### NaLaZn2Ag2 (Cm): setting the mean nearest-neighbour distance by strain along [010] under uniaxial stress

Goal: find the strain along [010] under uniaxial stress at which NaLaZn2Ag2 (Cm) has a mean nearest-neighbour distance of 2.7721 Å within 0.0001 Å, using PBEsol calculations in GPAW. Runs are possible only at -1.6, -0.8, 0, +0.8 and +1.6 %.

The search begins at 0 %, with a result of 2.7680 Å.

Since the value is too low and a single run cannot tell the direction, +1.6 % is tried next, giving 2.7616 Å.

From the last two results, a straight line suggests roughly -1.03 %. The nearest choice is -0.8 %, which gives 2.7716 Å.

Right direction, but short of the target. Going on to -1.6 % gives 2.7723 Å.

The search ends without a match. Results for -1.6 % and -0.8 %, which are neighbours among the available settings, lie on either side of 2.7721 Å, yet both fall outside the tolerance. The nearer one is -1.6 %, with 2.7723 Å. Linear interpolation puts the target at roughly -1.37 %.